### Tuning the volume per atom of CoNiSiGe (Pmn2_1) by biaxial strain in the (001) plane

Goal: a volume per atom of 12.59 Å³ (within 0.02 Å³) for CoNiSiGe (Pmn2_1), reached by changing the biaxial strain in the (001) plane. Calculations were done with PBE in GPAW. The possible settings were -3.6, -2.4, -1.2 and 0 %, and runs were restricted to these.

The first run, at 0 %, gave 12.74 Å³.

Because stretching a crystal usually gives it more volume and the last result was too high, the next setting followed directly: -1.2 %. Its run gave 12.58 Å³. The value was within the tolerance, so we stopped after two runs.